Among 10 crystals that contain zirconium, one with a c-axis Drude plasma energy of 5.1 eV is sought, within 0.1 eV. The candidates are calculated one by one with r2SCAN in the unnamed plane-wave code. Earlier calculations give the volume per atom for every candidate. They are listed here.

| candidate | structure | volume per atom (Å³) |
|---|---|---|
| Zr2N | CdI2 type | 16.42 |
| Zr2Hf2C | P4/mmm | 19.32 |
| ZrTiC2 | P4/mmm | 11.72 |
| ZrHfC2 | R-3m | 12.78 |
| ZrV2C3 | I4/mmm | 10.43 |
| ZrHfRuN3 | P3m1 | 11.04 |
| Zr2GaSb3 | P-4m2 | 22.61 |
| ZrNb2C3 | P-3m1 | 11.80 |
| ZrHfAsC | P3m1 | 16.20 |
| Zr2PC | P-3m1 | 15.74 |

Earlier results for crystals that contain zirconium show a trend. Those with a larger volume per atom mostly have a lower c-axis Drude plasma energy. This trend guides the choice of candidates. The first crystal tried is Zr2Hf2C, with a c-axis Drude plasma energy of 3.7 eV. This is too low. So a crystal with a smaller volume per atom is next: ZrHfC2, with 12.78 Å³. It gives 3.5 eV. This goes against the rule of thumb. ZrHfC2 moved the result away from the target. Factors other than the volume per atom play a part. As the result falls short of the target, the next candidate has a smaller volume per atom. This is ZrV2C3, at 10.43 Å³, which gives 5.1 eV. The search is complete after three runs. This crystal meets the target.